We searched 12 crystals of four elements for one with an effective hole mass of 0.60 mₑ, to within 0.10 mₑ. Candidates were calculated one after the other with PBE in VASP 6.6.1. The crystal structures used here had been relaxed beforehand with r2SCAN. Below, the candidates are listed together with their minimum direct gap from earlier calculations.

```
candidate,minimum direct gap (eV)
BaSr2Zr3O9 (P-3m1),3.51
Li5PS4Cl2 (Amm2),2.89
Zr2TiPb3O9 (Pm),2.80
LuInSi2O7 (C2),3.63
Sr2TaInO6 (Fm-3m),4.27
GeSnTeSe (R3m),0.45
LuScSi2O7 (C2),4.80
BaSr2Hf3O9 (P-3m1),3.96
MgCdSnO3 (Pmm2),0.92
CsLiMoS4 (F-43m),1.78
Ba2TiPbO6 (P4/mmm),1.26
Sc2GeTe2Se2 (I-4m2),0.50
```

Among crystals of four elements, a larger minimum direct gap mostly goes with a larger effective hole mass, according to earlier results. This guides which candidate to try next.

The first candidate is BaSr2Hf3O9, whose effective hole mass comes out as 1.24 mₑ. This is above the target, so we turned to Zr2TiPb3O9, whose minimum direct gap of 2.80 eV is smaller. Its result is 0.59 mₑ. This crystal therefore meets the requirement, and no further candidates need to be calculated.